For Ag5Hg4 (I4/mmm), which share of Ag replaced by Pd brings the lattice parameter a to 8.947 Å, within 0.010 Å? Each trial is a MACE-MPA-0 calculation in MACE. The available settings are 0, 20, 60, 80 and 100 %. There are no runs at any other setting.

Starting point: 0 %, which gives 9.143 Å.

Too high at an extreme setting means the search can only move one way. The next run uses 20 % and returns 8.984 Å.

Same direction, one step further: 60 %, with 8.950 Å.

This lies within the tolerance of the target, and the search is done.